## Crystals of four elements: search for a prescribed net spin moment per atom

This section describes a search among 8 crystals of four elements for one whose net spin moment per atom equals 1.603 μB, within 0.040 μB. Each candidate is calculated individually with optB86b-vdW in VASP.

Earlier calculations provide the mean nearest-neighbour distance for every candidate, as summarised in the following table.

<table>
<tr><th>candidate</th><th>structure</th><th>mean nearest-neighbour distance (Å)</th></tr>
<tr><td>Ba2TiRuO6</td><td>Fm-3m</td><td>2.1641</td></tr>
<tr><td>NbFeSe2S2</td><td>P-6m2</td><td>2.4404</td></tr>
<tr><td>Mn3GaCo3Pb</td><td>P4mm</td><td>2.5123</td></tr>
<tr><td>Mn3GaCo3Ge</td><td>P4mm</td><td>2.4501</td></tr>
<tr><td>KMnCu3S4</td><td>P-43m</td><td>2.3163</td></tr>
<tr><td>Mn3GaCo3Sn</td><td>P4mm</td><td>2.4792</td></tr>
<tr><td>Mn3GaCo3Si</td><td>P4mm</td><td>2.4090</td></tr>
<tr><td>Ba2RuSnO6</td><td>Fm-3m</td><td>2.2015</td></tr>
</table>

Previous calculations on crystals of four elements show a tendency for the net spin moment per atom to be larger when the mean nearest-neighbour distance is larger. This tendency informs the choice of the next candidate. The first candidate is Ba2RuSnO6, whose net spin moment per atom comes out as 0.212 μB. This is too low, so a crystal with a larger mean nearest-neighbour distance is chosen next: Mn3GaCo3Pb, with a mean nearest-neighbour distance of 2.5123 Å. It gives 1.612 μB. This is the crystal that was sought, and the search concludes here.